Calculations with rigid-ion Morse in LAMMPS are used to locate the biaxial strain in the (100) plane at which Al2SiO5 (Pnma) has a density of 3.375 g/cm³, within 0.009 g/cm³. Calculations are available only at -3, -1.5, 0, +1.5 and +3 %.

The search starts at 0 %, where the result is 3.353 g/cm³. It is known that stretching a crystal usually lowers its density. Given a result that is too low, the search continued with -3 %, which gave 3.449 g/cm³.

The target lies between the results at -3 % and 0 %, so the next run is made at -1.5 %, which lies between them. It gives 3.400 g/cm³. The neighbouring settings -1.5 % and 0 % give results on either side of 3.375 g/cm³, both outside the tolerance. No setting in the search satisfies it. The best available is 0 %, with 3.353 g/cm³, while a linear estimate puts the target at about -0.7 %.